Which of 13 crystals of space group P4/mmm that contain iron has a maximum zone-centre phonon frequency without LO shift of 315.85 cm⁻¹, within 4.00 cm⁻¹? We calculated the maximum zone-centre phonon frequency without LO shift with PBE in the unnamed code, one candidate at a time.

Values of the volume per atom from earlier calculations are collected for all candidates in the following table.

| candidate | volume per atom (Å³) |
|---|---|
| Ti2MnFe | 13.09 |
| GaFe2Co | 12.03 |
| Ta2MnFe | 14.35 |
| La2AlFeO6 | 11.26 |
| InFe2Co | 13.68 |
| Fe2CoSi | 11.16 |
| AlFe2Co | 11.93 |
| AlGaFe2 | 12.00 |
| FeNi | 11.32 |
| FeNi4Ir2Ge | 12.41 |
| Fe2CoPd | 12.73 |
| ZnFe2Co | 11.99 |
| FeHgPt2 | 16.10 |

Among crystals of space group P4/mmm that contain iron, a larger volume per atom has mostly been found together with a lower maximum zone-centre phonon frequency without LO shift in earlier results, and the selection of candidates was guided accordingly.

The calculation for AlFe2Co, taken first, gives 356.15 cm⁻¹.

To lower the result, we selected a crystal with a larger volume per atom: Fe2CoPd, at 12.73 Å³. Its calculation yields 252.14 cm⁻¹.

Linear estimation from the two most recent results points to a volume per atom of about 12.24 Å³. Among the remaining crystals, FeNi4Ir2Ge, with 12.41 Å³, is closest and gave 263.26 cm⁻¹.

To raise the result, we selected a crystal with a smaller volume per atom: AlGaFe2, at 12.00 Å³. Its calculation yields 313.32 cm⁻¹.

This crystal thus satisfies the target of 315.85 cm⁻¹ within the tolerance and is the one sought.